**Progress report: searching crystals of space group P3m1 that contain sulfur for a chosen Young's modulus**

Among 9 crystals of space group P3m1 that contain sulfur, we want one with a Young's modulus of 58.1 GPa, accepting a deviation of up to 1.0 GPa. The candidates are run one by one with MACE-MPA-0+D3(BJ) in MACE. The table below lists the formation energy of each candidate, taken from earlier calculations.

| candidate | formation energy (eV/atom) |
|---|---|
| Hf2Se3S | −1.459 |
| Zn3Hg3SeS5 | −0.476 |
| SiSeS | −0.515 |
| GaIn3Te2SeS | −0.387 |
| SnSeS | −0.470 |
| CdHgSeS | −0.415 |
| TiSn2Se3S3 | −0.712 |
| MgHgS2 | −0.850 |
| Al2SeS | −0.766 |

Among crystals of space group P3m1 that contain sulfur, a higher formation energy has mostly gone together with a lower Young's modulus in earlier results. That trend helps decide which candidate to try next.

Our first calculation was for GaIn3Te2SeS. Its Young's modulus is 29.8 GPa.

That is too low, so the next candidate should have a lower formation energy. We chose Hf2Se3S, whose formation energy is −1.459 eV/atom, and it gives 59.8 GPa.

The result is above the target, which points to a crystal with a higher formation energy. Next is MgHgS2 (−0.850 eV/atom), giving 35.6 GPa.

The search has ended without a match. Taken together, the results so far and the rule that guided the search place the wanted crystal at formation energy between −1.459 eV/atom and −0.850 eV/atom, but none of the untried candidates falls in that range. The nearest result came from Hf2Se3S, at 59.8 GPa.